The question for GaInSe2 (P-3m1) is at which number of layers its minimum direct gap reaches 2.1 eV, within 0.1 eV. I am answering it with PBE0@PBE calculations in GPAW. The starting point was a set of structures relaxed earlier with PBE+D3(BJ). For this question I am limited to the settings 1, 2, 3 and 4 layers, and I cannot place runs between them.

I started at 1 layer, which gives 3.1 eV. Since the first value, taken at one end of the available settings, was too high, the remaining candidates all lie on a single side. Next comes 2 layers, and it gives 2.4 eV. I kept going in the same direction, to 4 layers, since the last step was not large enough. This gave 1.9 eV. The runs at 2 layers and 4 layers lie on either side of the target. At 3 layers, between the two, I get 2.1 eV. This result lies within the tolerance, and I ended the search at this point.